To find the share of S replaced by Se at which Li2MgSnS4 (Pc) attains a band gap of 2.09 eV, within 0.03 eV, we performed a series of PBEsol calculations with GPAW. Since runs are possible only at 0, 12.5, 50, 75 and 100 %, the answer is restricted to these values.

The search started from 75 %, which gives a value of 1.93 eV. The value is below the target, but a single point cannot reveal which way to move, so a further calculation at 100 % was performed. It gives 1.84 eV. From a linear estimate through the previous two runs, the target should lie at about 31 %. The closest setting that can be used is 12.5 %, and it gives 2.33 eV. The straight line defined by the last two results crosses the target at approximately 55 %, so the next run was made at 50 %, the nearest available setting. It yields 2.08 eV. This is close enough to the target of 2.09 eV to fall within the tolerance, which ended the search.

The runs described above are summarized in the following table in the sequence in which they were made.

```
share replaced (%)  band gap (eV)
75                           1.93
100                          1.84
12.5                         2.33
50                           2.08
```